## Mean nearest-neighbour distance of NiPdGe (Amm2) as a function of thickness of a film with (010) faces

Target: a mean nearest-neighbour distance of 2.4073 Å (tolerance 0.0006 Å) for NiPdGe (Amm2), adjusted through the thickness of a film with (010) faces. Method: PBE, VASP 6.6.1. The computed settings are restricted to 5.5, 11.1, 16.6 and 22.2 Å.

At 11.1 Å, the first calculation yields 2.4002 Å. The value is too low. To determine the direction of change, a second run at 5.5 Å was made, which gives 2.3981 Å. The previous change moved the value away from the target. A run on the opposite side, at 16.6 Å, gives 2.4075 Å. With this result inside the tolerance, the search is complete. It required three runs.